Which of these 9 sheets that contain tin has a band gap of 0.889 eV, give or take 0.090 eV? One candidate at a time, optB88-vdW calculations in SIESTA answer that.

From earlier calculations, the mean nearest-neighbour distance of each candidate is already known:

```
candidate          form  mean nearest-neighbour distance (Å)
ZrSnO4     single layer                                2.130
ZrSnSe2S2  single layer                                2.612
Zr2HfSnO8  single layer                                2.119
SnSeS      single layer                                2.687
SnO            3 layers                                2.191
TiSnSe4        2 layers                                2.633
ZrSnN2Cl2  single layer                                2.349
HfSn2Se6   single layer                                2.738
Pt2SnS6    single layer                                2.452
```

Going by earlier results for sheets that contain tin, those with a larger mean nearest-neighbour distance mostly have a smaller band gap. This guides which one to try.

1. For SnO, the first candidate, the calculation gives 1.782 eV.
2. To bring the value down, Pt2SnS6 is next, as its mean nearest-neighbour distance is larger (2.452 Å). The result is 1.931 eV.
3. That moved away from the target for Pt2SnS6, so the rule based on mean nearest-neighbour distance clearly has limits. Since the result is above the target, I picked SnSeS, with a larger mean nearest-neighbour distance of 2.687 Å, and got 0.877 eV.

Close enough: this is the crystal that was wanted.